**A target volume per atom among crystals of space group Pm that contain phosphorus**

This section searches 13 crystals of space group Pm that contain phosphorus for a volume per atom of 25.2 Å³ within 0.4 Å³. Each candidate is calculated in turn with PET-MAD-S 1.6 in UPET 0.3.1. For all candidates, the mean atomic mass is known in advance, as the following table shows.

```
candidate      mean atomic mass (u)
GaIn3AsP3                     72.75
Zr2As3PS12                    45.72
AlGa5As3P2N                   56.36
Al3GaPN3                      27.96
Al2Ga3InAs4P2                 61.63
Al2GaIn2B3P8                  39.60
AlGa5As3PN2                   54.95
Al12Sb2As9P                   53.02
Ga6Sb3As2P                    80.37
LuSbPNF2                      63.28
Al2Ga4P3N3                    38.98
Al3InAsPN2                    41.21
NaLaZn3CdP4                   59.43
```

The choice follows a trend from earlier results for crystals of space group Pm that contain phosphorus: where the mean atomic mass is higher, the volume per atom is mostly larger as well.

We calculate Al2Ga3InAs4P2 first and obtain 22.9 Å³. This is too low, so we turn to a crystal with a higher mean atomic mass: GaIn3AsP3, with 72.75 u, which gives 25.0 Å³. This crystal meets the target of 25.2 Å³, and the search stops.